Using VASP at the PBE+U level, we calculate the maximum atomic spin moment of 9 crystals of three elements one at a time until a value of 6.94 μB, within 0.20 μB, is found.

For each candidate, the volume per atom is already available from earlier calculations and is reported below.

| candidate | structure | volume per atom (Å³) |
|---|---|---|
| EuGa2Ge4 | Cmcm | 22.94 |
| Rb2V4O7 | P-31m | 13.77 |
| LuVO3 | Pnma | 11.22 |
| GdCrBi3 | Pbcm | 27.29 |
| MnCo4O5 | P3m1 | 12.57 |
| Eu2Co12P7 | P-6 | 12.28 |
| MnSbO4 | C222_1 | 13.02 |
| Mn2PtO6 | P4_2/mnm | 10.45 |
| EuRh6Pb6 | Cmcm | 20.56 |

The choice of candidates is guided by the observation, from earlier results for crystals of three elements, that a larger volume per atom tends to coincide with a larger maximum atomic spin moment.

The first candidate, MnSbO4, gives a maximum atomic spin moment of 3.93 μB. With the value too low, a larger volume per atom is sought, and EuRh6Pb6 (20.56 Å³) is selected. It returns 6.73 μB. A straight line through the last two results places the target at a volume per atom of about 21.13 Å³. Of the remaining candidates, EuGa2Ge4 (22.94 Å³) comes closest and gives 6.75 μB. As this matches the target within the tolerance, the crystal sought has been found and the search terminates.